# A target ionisation energy among films with (110) faces

Among 14 films with (110) faces, we seek one with an ionisation energy of 7.9 eV within 0.2 eV. The calculations use PBE as implemented in VASP 6.6.1, one candidate at a time. The following table lists the band gap of every candidate from earlier calculations.

```json
[
  {"candidate": "SrCa2Cl2F4(110)", "crystal structure": "–", "film": "10 Å, Cl at the surface", "band gap (eV)": 5.485},
  {"candidate": "MgSnS2(110)", "crystal structure": "P4/mmm", "film": "5.6 Å", "band gap (eV)": 0.907},
  {"candidate": "ZnS(110)", "crystal structure": "zinc blende", "film": "5.8 Å", "band gap (eV)": 2.431},
  {"candidate": "V2Mn2O7(110)", "crystal structure": "C2/m", "film": "15.3 Å", "band gap (eV)": 0.509},
  {"candidate": "TiCoSb(110)", "crystal structure": "half-Heusler", "film": "10.4 Å", "band gap (eV)": 0.207},
  {"candidate": "HgTe(110)", "crystal structure": "zinc blende", "film": "11.7 Å", "band gap (eV)": 0.349},
  {"candidate": "TiSnS4(110)", "crystal structure": "Imma", "film": "10.2 Å", "band gap (eV)": 0.858},
  {"candidate": "Mg3ZnO4(110)", "crystal structure": "P4/mmm", "film": "4.3 Å", "band gap (eV)": 2.245},
  {"candidate": "KTlI2(110)", "crystal structure": "P4/mmm", "film": "12.2 Å", "band gap (eV)": 2.616},
  {"candidate": "Na2Ag4Te3(110)", "crystal structure": "–", "film": "8 Å, Ag at the surface", "band gap (eV)": 0.315},
  {"candidate": "Mg2Si(110)", "crystal structure": "antifluorite", "film": "9.0 Å", "band gap (eV)": 0.548},
  {"candidate": "CaZn2CdO4(110)", "crystal structure": "–", "film": "9 Å, Ca at the surface", "band gap (eV)": 0.251},
  {"candidate": "AlSb(110)", "crystal structure": "zinc blende", "film": "15.4 Å", "band gap (eV)": 0.595},
  {"candidate": "Pb6SeS5(110)", "crystal structure": "P2/m", "film": "7.4 Å", "band gap (eV)": 0.984}
]
```

Earlier results for films with (110) faces show that a larger band gap mostly goes with a higher ionisation energy. This trend guides the choice of candidates.

Our first candidate, Na2Ag4Te3(110), yields 5.3 eV.

This falls short of the target. The next candidate has a larger band gap. We choose KTlI2(110), with 2.616 eV, which yields 5.3 eV.

Since the value is below the target, we try SrCa2Cl2F4(110), with a larger band gap of 5.485 eV. This gives 8.5 eV.

A total of three runs did not yield the wanted crystal. The search rule, together with these results, points to a band gap between 2.616 eV and 5.485 eV. None of the untried candidates has a band gap within these bounds. The result closest to the target was that of SrCa2Cl2F4(110), at 8.5 eV.